The volume per atom of W2TeS3 (Imm2) should reach 19.632 Å³ within 0.008 Å³. The strain along [100] under uniaxial stress is varied to find the point. Method: PET-OMat-S+D3(BJ), program: UPET 0.3.1. The available settings are -0.5, 0, +0.5 and +1 %. No others can be run.

Starting point: 0 %. Result: 19.545 Å³. Current value: too low. Since stretching a crystal usually gives it more volume, the search moves toward +0.5 %. The run at +0.5 % gives 19.598 Å³.

The last two points on a straight line give about +0.82 % for the target. The run goes to +1 %, the nearest option, and gives 19.632 Å³. The target was 19.632 Å³. This result is within the tolerance. No further runs are needed.